We want the volume per atom of Mo4SiGe7 (Pm) to come to 15.346 Å³, within 0.020 Å³, by changing the biaxial strain in the (001) plane. Calculations with PBEsol in Quantum ESPRESSO show when it does. The choice is limited to -0.5, 0, +0.5 and +1 %, the only settings at which runs can be made.

We start at −0.5 % and get 15.126 Å³.

So far the result is too low. We know that stretching a crystal usually gives it more volume, so we move to +0.5 % and get 15.352 Å³.

That is close enough to 15.346 Å³, so we stop.